**Finding the share of Li replaced by Na that gives LiH (rock salt) a chosen volume per atom**

The task is to find the share of Li replaced by Na at which the volume per atom of LiH (rock salt) reaches 11.110 Å³, within 0.300 Å³. Calculations with PBEsol in VASP 6.6.1 answer it. Only 0, 25, 50, 75 and 100 % can be used. Other settings are not available for runs.

The search starts at 75 %. The result is 12.461 Å³. The value is too high. With only one run, the right direction is unclear. The second run, at 25 %, gives 9.583 Å³. A straight line through the last two runs reaches the target at about 52 %. The nearest available setting is 50 %. It gives 11.094 Å³. The target is met. The search ends here, after three runs.